Suppose we need the density of BiVO4 (P4/nbm) to be 7.195 g/cm³, to within 0.010 g/cm³. At which biaxial strain in the (001) plane does that happen? Calculations with PBEsol in the unnamed code can tell us. Before you choose, check which settings are available. The calculations exist only for -2, -1, 0, +1 and +2 %.

To begin, a run at +2 % yields 7.047 g/cm³. So far the value is too low. Since stretching a crystal usually lowers its density, the next setting should lie on the side this points to, so we try +1 %. It gives 7.117 g/cm³.

From the last two runs, a linear estimate puts the target at roughly −0.1 %. We take 0 %, the nearest available setting, and obtain 7.189 g/cm³. We are now within the tolerance, which ends the search after three runs.